The task is to find, among 9 films with (100) faces that contain phosphorus, a crystal with an electron affinity of 3.61 eV. The tolerance is 0.04 eV. The calculations use r2SCAN in GPAW, one candidate at a time. Before these calculations, the structures were relaxed with another method. That method was PBE.

The band gap of every candidate is known from earlier calculations. It is shown below.

```
candidate,crystal structure,film,band gap (eV)
AlGa4P5(100),I-4,17.4 Å,1.420
AlGa2As2P(100),Imm2,8.0 Å,1.461
AlGa2P2N(100),Imm2,7.3 Å,0.774
In3AsP2(100),I-4m2,8.5 Å,1.317
Ga5AsP4(100),Imm2,3.9 Å,2.178
Al3Ga2As3P2(100),Imm2,8.0 Å,1.543
Al4GaP5(100),I-4,17.4 Å,1.173
Al3Ga2As2P3(100),Imm2,7.9 Å,1.637
Al5As2P3(100),Imm2,4.0 Å,2.514
```

Among films with (100) faces that contain phosphorus, a larger band gap mostly goes with a smaller electron affinity. Earlier results show this. We use it to choose the next candidate. We start with Al3Ga2As3P2(100). The calculation gives 4.10 eV. Since the result is too high, the next candidate has a larger band gap. It is Ga5AsP4(100), whose band gap is 2.178 eV. The calculation gives 3.63 eV. The result lies within the tolerance. So this is the crystal sought.